Goal: find the pressure at which the density of Y2Al3BN6 (Cm) is 4.200 g/cm³, give or take 0.009 g/cm³. The calculations are done with PET-OMat-S+D3(BJ) in UPET 0.3.1. The available settings are 0, 1.5, 3, 4.5 and 6 GPa, and no others can be run.

The first result, at 0 GPa, is 4.056 g/cm³. The value so far is too low. Since pressure raises the density, the next setting to try is 1.5 GPa, and it gives 4.106 g/cm³. A linear estimate based on the last two runs lands at about 4.3 GPa. The run at the nearest setting, 4.5 GPa, gives 4.195 g/cm³. That lands within the tolerance, so we are done after three runs.